**Screening crystals of three elements for a wanted volume per atom**

Among 11 crystals of three elements, one with a volume per atom of 38.93 Å³ (tolerance 0.90 Å³) is sought. Each candidate is calculated in turn with r2SCAN+rVV10 in the unnamed plane-wave code. The mean atomic mass, already known, is listed for each candidate:

\begin{tabular}{lrr}
\hline
candidate & structure & mean atomic mass (u) \\
\hline
Al2TlAs3 & P-3m1 & 81 \\
MgSiS3 & cubic perovskite & 30 \\
ZrSnI6 & R-3 & 121 \\
MgSnSb2 & P-4m2 & 97 \\
Be2TeSe4 & I4/mmm & 66 \\
InSbH6 & Amm2 & 30 \\
BeGeSb2 & Pmn2\_1 & 81 \\
Cs2TlF3 & P-6m2 & 88 \\
Hf2PbN4 & Pmm2 & 89 \\
Be2Sb3P & Cm & 69 \\
ZnSnI6 & Fm-3m & 118 \\
\hline
\end{tabular}

Among crystals of three elements, a higher mean atomic mass has mostly gone with a larger volume per atom in earlier results, and the choice follows this.

1. The first run, for MgSiS3, gives 18.54 Å³.
2. Too low. Next is Cs2TlF3, whose mean atomic mass is higher (88 u). Result: 24.90 Å³.
3. Too low, hence ZrSnI6, with mean atomic mass 121 u, which is higher. It gives 39.49 Å³.

This is the crystal sought. The search took three runs.